This page tracks a search: what share of Zn replaced by Cd brings the formation energy of MgZn3O4 (Pm) to -1.92 eV/atom, to within 0.02 eV/atom? The calculations use r2SCAN in GPAW. Only 0, 16.7, 50, 83.3 and 100 % are available as settings for the runs.

We start at 100 % and get -1.55 eV/atom. We begin at the edge of the range and get a value that is too high. This leaves one direction open, so we continue with 50 % and obtain -1.72 eV/atom. The last step goes the right way but not far enough, so we continue to 16.7 %. It gives -1.85 eV/atom. The direction is right but the step falls short. A run at 0 % gives -1.93 eV/atom. This lies within the tolerance, so the search stops here after four runs.